Tuning of GaP (wurtzite) toward a target lattice parameter a by means of the share of Ga replaced by B

The question addressed here is which share of Ga replaced by B yields a lattice parameter a of 3.644 Å for GaP (wurtzite), within 0.030 Å. It is answered by r2SCAN calculations in the unnamed code. Runs can be carried out at 0, 33.3, 50, 83.3 and 100 % and at no other settings.

A first run at 50 % gives 3.516 Å.

As the value is too low and one run gives no indication of the direction to take, the calculation is repeated at 33.3 %, yielding 3.627 Å.

This result meets the target within the tolerance. The search was accordingly concluded, two runs having been made in all.